Among 11 films with (10-10) faces, one with an ionisation energy of 5.92 eV within 0.08 eV is sought. The calculations use r2SCAN in VASP 6.6.1, one candidate at a time.

Listed here is band gap for the candidates, as found in earlier calculations.

| candidate | crystal structure | film | band gap (eV) |
|---|---|---|---|
| MgZn3Cd2S6(10-10) | P31m | 11.7 Å | 2.8 |
| CsCaBr3(10-10) | P6_3/mmc | 20.0 Å | 4.9 |
| MgPb3S4(10-10) | R-3m | 3.5 Å | 0.5 |
| HgSe(10-10) | P3_121 | 6.2 Å | 1.3 |
| Li2SnF6(10-10) | P-31m | 8.7 Å | 6.5 |
| Pb6Te5Se(10-10) | P-3m1 | 7.8 Å | 0.8 |
| Al2GaB3N6(10-10) | P31m | 4.3 Å | 2.4 |
| AlP(10-10) | wurtzite | 10.0 Å | 2.2 |
| CdS(10-10) | NiAs type | 9.9 Å | 1.1 |
| AcN(10-10) | wurtzite | 3.7 Å | 0.4 |
| SiSn(10-10) | P-3m1 | 7.3 Å, H-capped | 1.2 |

Earlier results for films with (10-10) faces show that those with a larger band gap mostly have a higher ionisation energy. This guides the choice among the candidates.

For the first candidate, Li2SnF6(10-10), the ionisation energy comes out at 9.35 eV.

Since the result is too high, MgZn3Cd2S6(10-10) is chosen next for its smaller band gap of 2.8 eV, and it gives 6.42 eV.

From the last two results, a straight line points to a band gap of about 2.2 eV. Closest to that is AlP(10-10), with 2.2 eV, which gives 5.93 eV.

Being within the tolerance, this crystal concludes the search.